Calculations with LDA in SIESTA are used to locate the number of layers at which CaCl2 (R-3m) has a minimum direct gap of 5.718 eV, within 0.020 eV. Structural relaxation preceded these calculations and was performed with rev-vdW-DF2. Calculations are available only at 1, 2, 3 and 5 layers.

A first calculation at 5 layers yields 5.542 eV.

A value that is too low at the extreme setting of the range leaves only one direction open. The search continued with 2 layers and obtained 5.707 eV.

This lies within the tolerance, and the search ends after two runs.